## Looking through crystals that contain hafnium for a given density

Here 13 crystals that contain hafnium are checked one at a time for a density of 10.8 g/cm³, to within 0.2 g/cm³, using PBE+D3(BJ) in VASP 6.6.1.

The candidates and their known mean atomic mass are as follows.

| candidate | mean atomic mass (u) |
|---|---|
| SrHfNbO6 (F-43m) | 50.56 |
| HfPbO3 (cubic perovskite) | 86.74 |
| HfPd (CsCl type) | 142.46 |
| HfO2 (CdI2 type) | 70.16 |
| HfBe2 (P6/mmm) | 65.50 |
| HfCl2 (R-3m) | 83.13 |
| HfIn4SiO6 (C2) | 63.49 |
| Hf2Pd2Se2Br2O3 (P6mm) | 85.05 |
| HfTe2 (CdI2 type) | 144.56 |
| HfO2 (P2_1/m) | 70.16 |
| HfB (rock salt) | 94.65 |
| KSrHfNbO6 (F-43m) | 49.41 |
| HfO2 (P2_1/c) | 70.16 |

We can use a trend seen before in crystals that contain hafnium: a higher mean atomic mass mostly comes with a higher density. It points to the next candidate.

We start with KSrHfNbO6 and get 6.1 g/cm³. That is below the target. A crystal with a higher mean atomic mass should help, so HfB (94.65 u) is next, giving 11.4 g/cm³. Drawing a straight line through the last two results, the target should lie near a mean atomic mass of 89.53 u. The closest remaining candidate is HfPbO3 (86.74 u), which gave 10.2 g/cm³. The search stops here without a match. Going by the results so far and the rule behind the search, the crystal we want should have a mean atomic mass between 86.74 u and 94.65 u, but none of the untried candidates falls in that range. The closest result was for HfB, at 11.4 g/cm³.